How the pressure was adjusted to set the volume per atom of Cr (bcc)

Our goal was a volume per atom of 10.99 Å³, within 0.02 Å³, for Cr (bcc). The question was which pressure gave this, and we found out by calculation with r2SCAN in VASP. We could only run calculations at 0, 3, 6 and 9 GPa, so we limited the search to these settings.

We began with a run at 0 GPa, which gave 11.20 Å³. We were too high at this stage. Since pressure lowers the volume per atom, we moved to 3 GPa, on the side that should correct this. That run gave 11.08 Å³. The last two runs defined a straight line, which met the target at about 5.3 GPa. We chose 6 GPa as the nearest setting, and it gave 10.98 Å³. That was close enough, and the search ended here.